## Selecting from crystals of space group Pnma by their volumes per atom

The target is a volume per atom of 19.98 Å³, with a tolerance of 0.50 Å³, and the candidates are 9 crystals of space group Pnma. Their volume per atom is calculated one by one with PBE+U in VASP 6.6.1.

The mean atomic mass of every candidate is already known and is listed in the following table.

```
candidate  mean atomic mass (u)
EuNi4Si2                   63.3
Rb2Fe2O3                   47.2
EuInPd                    124.4
EuTlPd                    154.3
CaEuGe                     88.2
TiTlCoO4                   53.6
EuDy2S4                    86.5
GdTmMnB2                   80.5
MgMnGeO4                   30.8
```

Earlier results suggest a useful rule for crystals of space group Pnma: where the mean atomic mass is higher, the volume per atom is mostly larger as well. The search followed this rule in choosing candidates. The first calculation is made for GdTmMnB2 and gives 17.31 Å³. Since the result lies below the target, the next candidate should have a higher mean atomic mass. This is CaEuGe, with 88.2 u, and its calculation gives 30.29 Å³. A linear estimate from the two most recent results places the target near a mean atomic mass of 82.1 u. Among the crystals left, EuDy2S4, with 86.5 u, is closest and yields 24.52 Å³. After three runs, the search stops here. The mean atomic mass of the wanted crystal should lie between 80.5 u and 86.5 u, as follows from the results gathered so far and from the rule used to guide the search. No untried candidate has a mean atomic mass in this range, and the nearest value found was 17.31 Å³ for GdTmMnB2.